## The pressure needed for a set mean nearest-neighbour distance of CdS (zinc blende)

Runs with Stillinger-Weber in LAMMPS are to find the pressure at which the mean nearest-neighbour distance of CdS (zinc blende) is 2.45 Å, within 0.01 Å. Choice of setting is restricted to 0, 2, 4, 6 and 8 GPa.

Run 1, at 0 GPa, gives 2.53 Å.

Value too high. Because pressure usually brings the atoms closer together, the search moves to 4 GPa. Result: 2.48 Å.

By a linear estimate the target lies at about 6.4 GPa. Next run at 6 GPa, the nearest setting: 2.45 Å.

This lies within tolerance. No further runs are needed.